Searching crystals that contain gold for a target mean nearest-neighbour distance

The question is which of 12 crystals that contain gold has a mean nearest-neighbour distance of 2.891 Å within 0.010 Å. To answer it, we calculate the mean nearest-neighbour distance with PBE+D3 in VASP, taking the candidates one by one. The table below lists the mean atomic mass of every candidate, which is known in advance.

```
candidate     structure  mean atomic mass (u)
Zn2AgAu         Heusler                108.90
Au2Bi          P6_3/mmc                200.97
In2Au      antifluorite                142.20
InAu               Cmmm                155.89
InAu          CsCl type                155.89
Au4NF             P-43m                136.81
InAu             P4/mmm                155.89
Li2Mg3Au          P-3m1                 47.29
Zn2CuAu         Heusler                 97.82
InAu          rock salt                155.89
CaAuBi     half-Heusler                148.68
ZnAu          CsCl type                131.18
```

Within crystals that contain gold, earlier results show that a larger mean nearest-neighbour distance is mostly found together with a higher mean atomic mass, and we let this guide the choice.

The search opens with InAu (rock salt), whose calculated mean nearest-neighbour distance is 2.825 Å. Since the value is too low, the search turns to a higher mean atomic mass, choosing Au2Bi (200.97 u). It gives 2.884 Å. This crystal thus meets the target of 2.891 Å within the tolerance, and the search is complete after two runs.